For SiSn (C2/m), we want the share of Sn replaced by Ge that gives a lattice parameter a of 7.3777 Å within 0.0300 Å. Calculations with PET-MAD-S 1.6 in UPET settle this. Runs are possible only at the following settings: 0, 25, 50, 75 and 100 %.

We start at 25 % and obtain 7.2479 Å. The value is below the target. Since one run gives no direction, we try 0 % next, which gives 7.3898 Å. The result lies within the tolerance, and the search is done after two runs. If we interpolate between the runs, 7.3777 Å itself corresponds to about 2.1 %.